The aim is to find the share of Ge replaced by Sn at which Si11Ge3C2 (Cm) has a density of 3.173 g/cm³, to within 0.020 g/cm³. Calculations were carried out with MACE-MPA-0 in MACE. The setting may take the values 0, 33.3, 66.7 and 100 % and no others.

A first calculation at 33.3 % gives a value of 3.332 g/cm³.

The result lies too high, and one run alone does not indicate the direction of change. A second calculation at 66.7 % yields 3.499 g/cm³.

A linear estimate from the last two results places the target near 2 %, so the next run is made at 0 %, yielding 3.170 g/cm³.

This agrees with the target of 3.173 g/cm³ within the tolerance, and the search ends after three runs.